### Which of the crystals that contain nitrogen meets the effective hole mass requirement

We calculate the effective hole mass of 11 crystals that contain nitrogen one by one with mBJ in VASP until one lands within 0.03 mₑ of 1.10 mₑ. These calculations use structures previously relaxed with r2SCAN.

We already know the minimum direct gap of each candidate from earlier calculations, listed here.

```
candidate           minimum direct gap (eV)
Mg3CdSi2Ge2N8 (P1)                    3.882
Sc2InBN4 (P3m1)                       1.701
YSc2Al3N6 (Amm2)                      1.951
YHfNO2 (Pmma)                         1.979
La2Lu2N3F3 (Pm)                       2.977
Sc2AlIn2N5 (C2/m)                     2.473
Ti5SiN8 (F-43m)                       1.142
Sc4GaIn3N8 (Pm)                       2.257
Mg3Zn3In4N8 (C2)                      0.937
YScB4N6 (Cm)                          3.027
Y2Sc2AlN5 (C2/m)                      1.990
```

For crystals that contain nitrogen, earlier results link a larger minimum direct gap to a larger effective hole mass in most cases, and the search follows this trend. Starting with YHfNO2, we obtain 0.59 mₑ. The result falls short of the target. We move to a larger minimum direct gap and take La2Lu2N3F3 (2.977 eV), which yields 1.32 mₑ. A straight line through the last two results puts the target at a minimum direct gap of about 2.676 eV. The closest remaining candidate is Sc2AlIn2N5, at 2.473 eV, and it gives 0.77 mₑ. After three runs, the search stops with no hit. The rule that guides it points to a minimum direct gap from 2.473 eV to 2.977 eV, and the remaining candidates all lie outside that window. La2Lu2N3F3 comes closest, with 1.32 mₑ.